The band gap of MoS2 (single layer) depends on the biaxial strain in its plane. The aim is a value of 1.543 eV, within 0.020 eV. The runs use PBE in VASP. Calculations are available only at 0, +0.5, +1 and +1.5 %.

The starting point is 0 %. There the value is 1.675 eV.

A value that is too high came from the first run. That run used a setting at the end of the range. The remaining candidates all lie on one side. +0.5 % comes next. The result is 1.556 eV. The target of 1.543 eV is reached within the tolerance. The search ends after two runs.